Target: basal-plane product of resistivity and mean free path of Re (hcp) equal to 6.65 ×10⁻¹⁶ Ω m², within 0.01 ×10⁻¹⁶ Ω m². The pressure needed is found from PBEsol calculations in GPAW. Runs are possible only at the following settings: 0, 2.5, 5, 7.5 and 10 GPa.

The search begins at 0 GPa, which gives 6.85 ×10⁻¹⁶ Ω m². 2.5 GPa was chosen next, because the first run, made at one end of the range, had given a value that was too high and left settings on only one side. It gave 6.80 ×10⁻¹⁶ Ω m².

A straight line through the last two runs reaches the target at about 10.0 GPa. The nearest available setting, 10 GPa, gives 6.62 ×10⁻¹⁶ Ω m². The results at 2.5 GPa and 10 GPa bracket the target. 7.5 GPa, between them, gives 6.65 ×10⁻¹⁶ Ω m². The result lies within the tolerance of the target, so the search was ended after four runs.